The maximum zone-centre phonon frequency without LO shift of HfB2 (P6/mmm) is to be brought to 814.2 cm⁻¹, within 1.0 cm⁻¹, by choice of the strain along [0001] under uniaxial stress. Runs at several settings are calculated with r2SCAN in VASP. Runs can be performed at the following settings only: -1.6, -0.8, 0, +0.8 and +1.6 %.

First, 0 % is tried. This gives 821.1 cm⁻¹.
The value is too high. Since the direction is not yet known, −1.6 % is tried next, and 804.3 cm⁻¹ is obtained.
A straight line through the last two runs reaches the target at about −0.66 %. The nearest available setting, −0.8 %, gives 813.8 cm⁻¹.
The target of 814.2 cm⁻¹ is reached within the tolerance. No further settings were tried.